This part of the report searches 15 films that contain magnesium for one with a band gap of 3.11 eV, within 0.10 eV, and the band gap of each candidate is calculated in turn with PBEsol in VASP. The mean nearest-neighbour distance of each candidate is already known from earlier calculations and is listed in the table below.

\begin{tabular}{lrrr}
\hline
candidate & crystal structure & film & mean nearest-neighbour distance (Å) \\
\hline
MgCuSe2(100) & Pmn2\_1 & 8.0 Å & 2.377 \\
LiMg7(11-20) & P-6m2 & 7.9 Å & 3.077 \\
Mg3Zn2CdTe6(10-10) & P31m & 13.4 Å & 2.668 \\
MgPbSeS(11-20) & P-6m2 & 7.9 Å & 2.638 \\
LaMgAl4Ge4(11-20) & – & 8 Å, Mg at the surface & 2.607 \\
MgCdSeS(11-20) & R3m & 8.3 Å & 2.463 \\
Mg3Pb2Bi5(11-20) & – & 9 Å, Pb at the surface & 3.138 \\
Mg2Al3Cu2Ge(001) & – & 14 Å, Ge at the surface & 2.508 \\
Mg2PtSi(10-10) & P6\_3/mmc & 11.1 Å & 2.559 \\
MgTiO3(001) & C2/m & 6.4 Å & 1.905 \\
Mg3HgSe2S2(11-20) & P3m1 & 4.1 Å & 2.495 \\
MgIn(110) & – & 9 Å, In at the surface & 3.147 \\
MgZn2CdTe4(010) & Cm & 6.6 Å & 2.641 \\
MgSiN2(110) & I-42d & 8.2 Å & 1.792 \\
MgTe3(100) & P-42\_1m & 3.9 Å & 2.761 \\
\hline
\end{tabular}

Earlier results for films that contain magnesium show that those with a larger mean nearest-neighbour distance mostly have a smaller band gap, and this trend was used to guide the choice of candidates.

The first candidate is Mg3Pb2Bi5(11-20), whose band gap comes out as 0.00 eV. As this is too low, a crystal with a smaller mean nearest-neighbour distance was needed, so MgTiO3(001) (mean nearest-neighbour distance of 1.905 Å) came next and gave 3.08 eV. As this falls within the allowed deviation from 3.11 eV, this crystal is the one that was sought, and the search stopped here.